**Candidate crystals of three elements for a prescribed density**

The search covers 11 crystals of three elements. The target is a density of 6.5 g/cm³ with a tolerance of 0.3 g/cm³, and each candidate is calculated singly with LDA in GPAW 26.7.0. For each candidate the mean atomic mass is known in advance, as listed below.

| candidate | mean atomic mass (u) |
|---|---|
| LaLuN2 (P4/mmm) | 85.5 |
| GaB2As3 (P3m1) | 52.7 |
| NiAsS (P2_13) | 55.2 |
| LiTiS2 (P-3m1) | 29.7 |
| MgCdS2 (I-42d) | 50.2 |
| TaNbN2 (P4/mmm) | 75.5 |
| LuRu2Si2 (I4/mmm) | 86.7 |
| GaAlN2 (Cm) | 31.2 |
| GaIn5N6 (P3m1) | 60.7 |
| Ta4P3C (Pm-3m) | 103.6 |
| BaMg2Sb2 (P-3m1) | 85.9 |

In crystals of three elements, the density has mostly increased with the mean atomic mass in earlier results. The search relies on this tendency when choosing candidates.

First, Ta4P3C is examined. Its density is 12.0 g/cm³. The target lies below this value. The next crystal should have a lower mean atomic mass, and GaIn5N6, at 60.7 u, is chosen. Its result is 7.0 g/cm³. A linear estimate from the last two results places the target near a mean atomic mass of 56.4 u. The closest remaining candidate is NiAsS, at 55.2 u. Its result is 6.4 g/cm³. This crystal meets the target of 6.5 g/cm³ within the tolerance. Three runs were needed in total.